### Crystals of four elements: screening by effective hole mass

The effective hole mass of 9 crystals of four elements is calculated one by one with PBEsol in VASP 6.6.1 until one comes to 1.14 mₑ within 0.04 mₑ. For each candidate, the band gap is known from earlier calculations:

| candidate | band gap (eV) |
|---|---|
| Al2In3BN6 (P31m) | 0.83 |
| MgCd2HgSe4 (Cm) | 0.52 |
| MgCu2SnS4 (I-4) | 0.34 |
| AlIn6As2P5 (R3m) | 0.34 |
| ZrPbBi2O6 (R32) | 1.02 |
| ZrTiPd2Sn2 (P-4m2) | 0.49 |
| Sc4Al3GaN8 (Pm) | 0.58 |
| ScAl2GaN4 (R3m) | 1.27 |
| Si2AsP3O14 (P1) | 3.75 |

Earlier results for crystals of four elements show that those with a larger band gap mostly have a larger effective hole mass. This trend guides the choice of candidates, and it applies only to crystals of four elements. MgCd2HgSe4 comes first and gives 0.17 mₑ. Too low: the search moves to a larger band gap, choosing ScAl2GaN4 (1.27 eV). The result is 0.68 mₑ. Below target, so a larger band gap is needed. Si2AsP3O14, at 3.75 eV, gives 2.40 mₑ. Search ended without a match. The results so far and the search rule place the wanted crystal at a band gap between 1.27 eV and 3.75 eV, but none of the untried candidates falls in that range. The closest result was that of ScAl2GaN4, at 0.68 mₑ.